Finding the shear strain between [11-20] and [0001] that gives AlSb (wurtzite) the wanted minimum direct gap

At which shear strain between [11-20] and [0001] does the minimum direct gap of AlSb (wurtzite) reach 1.46 eV, within 0.01 eV? We answered this with calculations using HSE06@PBE in GPAW. The crystal structures had been relaxed beforehand with PBE. The available runs are restricted to 0, +1.5, +3 and +4.5 %, and intermediate settings were not computed.

At 0 %, the starting point, the result is 1.51 eV.

With the first run at an extreme setting giving too high a value, there was only one way to go, and +3 % was run next, giving 1.47 eV.

This is within the tolerance, which ends the search after two runs.